The question is which of 9 crystals of space group C2/m has a band gap of 0.74 eV, within 0.08 eV. The band gap is calculated with rVV10 in VASP 6.6.1, one candidate at a time. The atomic positions and cell shapes had been optimized beforehand with PBE+D3(BJ). For all candidates, the mean atomic mass is known beforehand, as shown below.

<table>
<tr><th>candidate</th><th>mean atomic mass (u)</th></tr>
<tr><td>GeSnSe4</td><td>84.54</td></tr>
<tr><td>InAuCl4</td><td>75.60</td></tr>
<tr><td>HfPtS4</td><td>83.64</td></tr>
<tr><td>MgZnH4O4</td><td>15.77</td></tr>
<tr><td>ZrHfS4</td><td>66.33</td></tr>
<tr><td>TlAuCl4</td><td>90.52</td></tr>
<tr><td>ZrHfTe2Se2</td><td>113.81</td></tr>
<tr><td>MgCdI4</td><td>107.39</td></tr>
<tr><td>TaWSe4</td><td>113.45</td></tr>
</table>

In earlier results for crystals of space group C2/m, the band gap mostly falls as the mean atomic mass rises, and this relation guided which candidate came next.

The first candidate is ZrHfTe2Se2, whose band gap comes out as 0.00 eV. Since the value falls short of the target, the next candidate is TlAuCl4, whose mean atomic mass is lower at 90.52 u. Its result is 0.00 eV. The result lies below the target, and the search moves to a lower mean atomic mass. For ZrHfS4 (66.33 u) the calculation yields 0.75 eV. This crystal is therefore the one that was sought, and the search ended there.